I look for a mean nearest-neighbour distance of 2.7129 Å, within 0.0300 Å, among 15 crystals of three elements. Each candidate is calculated separately with r2SCAN in VASP 6.6.1.

Each candidate with its known mean atomic mass:

```
candidate  structure  mean atomic mass (u)
La2MgO4       I4/mmm                    52
W2Si3Ge       I4_1md                    87
WMoS4           Cmmm                    68
ZnSnN2            Pm                    53
Al3Co2Rh       P-3m1                    50
B3SbN4         P-43m                    26
Zn6AsP3         R-3m                    56
Ge8Te5Se3         Cm                    91
NbCo2Ru       P4/mmm                    78
Al5Cu4Au          Cm                    59
HfTiC2          R-3m                    63
CaCdGe         P-62m                    75
SrPdO2        P4/mmm                    57
RbCo2As2      I4/mmm                    71
TaSbO5          I4mm                    55
```

Previous results for crystals of three elements link mean atomic mass and mean nearest-neighbour distance. Those with a higher mean atomic mass mostly have a larger mean nearest-neighbour distance, and I choose on that basis.

The first calculation, for HfTiC2, gives 2.2298 Å. Below target. The next choice is W2Si3Ge, with a higher mean atomic mass of 87 u, giving 2.6004 Å. That is below the target. Next is Ge8Te5Se3, with a higher mean atomic mass of 91 u. Result: 2.7190 Å. Ge8Te5Se3 reaches 2.7190 Å, close enough to 2.7129 Å, after three runs.